Among 14 crystals that contain antimony, one with a longitudinal speed of sound of 2.886 km/s within 0.050 km/s is sought. PET-MAD-S 1.6+D3(BJ) calculations in UPET treat one candidate at a time.

The candidates and their mean atomic masses, known in advance:

```
candidate        structure  mean atomic mass (u)
Ga3InSb4             P-43m                 101.4
Sb4Te5Se              C2/m                 120.4
AlGa3Sb3As             R3m                  84.5
Al3GaIn4Sb8          I-4m2                  99.0
AlIn3Sb2P2              C2                  84.6
Ga3In3Sb2N4             Cm                  71.1
Ga3In2SbAs4          I-4m2                  86.0
GaSb           zinc blende                  95.7
In2SbP               P-4m2                  95.6
Li6SbAs             P4/nmm                  29.8
SrCa2SbN            P4/mmm                  60.7
Al3Ga3Sb3As2P         P31m                  69.7
In6Sb2As3P            Pmm2                  99.0
LiSbS2               P-3m1                  48.2
```

In earlier results for crystals that contain antimony, those whose mean atomic mass is higher mostly have a lower longitudinal speed of sound. The selection follows this rule, restricted to crystals that contain antimony.

1. A first calculation for GaSb yields 4.008 km/s.
2. Above target, so a higher mean atomic mass is needed. Sb4Te5Se, at 120.4 u, gives 2.908 km/s.

This matches the target of 2.886 km/s within the tolerance, so the crystal is the one looked for.